Goal: among 13 crystals that contain oxygen, find one with a Debye temperature of 335.85 K within 9.00 K. Each candidate is calculated in turn with MACE-MPA-0 using MACE 0.3.16. For guidance, the known mean atomic mass of each candidate appears in the following table.

```
candidate     structure  mean atomic mass (u)
Ca2Zn2CdO5          R3m                    40
GaFeBi2O6            R3                    64
LaSmCuO4           I4mm                    60
Li2GaInO4          P2/m                    33
MgZrTa2O8            P2                    50
ZrO2               Pbca                    41
Ti3VO6               R3                    29
MgSeO4             Cmcm                    28
Mg2ZnCdCu2O6         Cm                    37
BaSr2Sn3O9        P-3m1                    54
Ca2TaBiO6          C2/m                    57
Ba2CaNb3O9         Cmmm                    49
Si2As3PO14           P1                    27
```

Among crystals that contain oxygen, earlier results show that a higher mean atomic mass mostly goes with a lower Debye temperature, and the choice follows this.

1. Starting with BaSr2Sn3O9 gives 484.96 K.
2. Since the result exceeds the target, GaFeBi2O6 follows, with a higher mean atomic mass of 64 u, and yields 326.88 K.

This is the crystal that was looked for. It meets 335.85 K, and the search needed two runs.